Biaxial strain in the (100) plane as a route to a target volume per atom in Al3InSb4 (Pmm2)

Which biaxial strain in the (100) plane gives Al3InSb4 (Pmm2) a volume per atom of 31.351 Å³, within 0.050 Å³, is determined here by calculations with PBE in VASP. Runs could be performed at -2.25, -1.5, -0.75 and 0 % and at no other settings.

The search begins at 0 %, which gives 31.656 Å³.
The value so far was too high. Since stretching a crystal usually gives it more volume, the next run moved to -0.75 %, which gave 31.331 Å³.
The result falls within the tolerance, which concluded the search.
Interpolating between the runs places the exact value of 31.351 Å³ at about -0.704 %.